## Selecting from crystals that contain silicon by minimum direct gap

Among 10 crystals that contain silicon, one with a minimum direct gap of 6.660 eV within 0.200 eV is sought. HSE06@PBE calculations in GPAW, one candidate at a time. Before these calculations, all structures were relaxed with r2SCAN. The candidates with their known mean atomic mass:

```
candidate,structure,mean atomic mass (u)
Mg2SiO4,P-3m1,20
Si7PbC8,Pm,31
Si2SnC3,P6_3mc,35
BaHfSi3O9,P-6c2,39
Si2Sn,P3m1,58
Si2Ge2Sn,Cm,64
Hf2SiGeO8,Cmm2,49
Zr3Si5C8,P-4,32
Si2CO6,C222,18
ZrSiPb2O6,Amm2,63
```

The search is guided by earlier results for crystals that contain silicon: where the mean atomic mass is higher, the minimum direct gap is mostly smaller.

Hf2SiGeO8 first. Its minimum direct gap comes out as 4.693 eV. Below the target, so a lower mean atomic mass is tried next. BaHfSi3O9, at 39 u, gives 6.726 eV. Close enough to 6.660 eV, so this is the crystal sought.